**Screening crystals that contain lanthanum for a target maximum zone-centre phonon frequency without LO shift**

The maximum zone-centre phonon frequency without LO shift of 12 crystals that contain lanthanum is calculated one by one with vdW-DF-cx (SIESTA 5.4.2) until one reaches 106 cm⁻¹ within 20 cm⁻¹. Mean atomic mass is available for every candidate:

<table>
<tr><th>candidate</th><th>structure</th><th>mean atomic mass (u)</th></tr>
<tr><td>LaMg</td><td>CsCl type</td><td>81.61</td></tr>
<tr><td>LaYO3</td><td>P3m1</td><td>55.16</td></tr>
<tr><td>LaAs</td><td>rock salt</td><td>106.92</td></tr>
<tr><td>KLaSn2O6</td><td>P4/mmm</td><td>51.14</td></tr>
<tr><td>LaBiS2O</td><td>P4/nmm</td><td>85.60</td></tr>
<tr><td>LaAu3</td><td>Fm-3m</td><td>182.45</td></tr>
<tr><td>LaFeSi</td><td>P4/nmm</td><td>74.28</td></tr>
<tr><td>LaAuO3</td><td>cubic perovskite</td><td>76.78</td></tr>
<tr><td>LaHg</td><td>CsCl type</td><td>169.75</td></tr>
<tr><td>LaSc3</td><td>Fm-3m</td><td>68.44</td></tr>
<tr><td>LaIn3</td><td>Cu3Au type</td><td>120.84</td></tr>
<tr><td>LaMg3</td><td>Fm-3m</td><td>52.96</td></tr>
</table>

Previous results for crystals that contain lanthanum: higher mean atomic mass, mostly lower maximum zone-centre phonon frequency without LO shift. Used to order the candidates.

1. Run 1, LaMg: maximum zone-centre phonon frequency without LO shift 210 cm⁻¹.
2. Above target. The next candidate, LaAs, has a higher mean atomic mass of 106.92 u and returns 126 cm⁻¹.

That meets the target of 106 cm⁻¹, so this crystal is the one looked for. Stopped after two runs.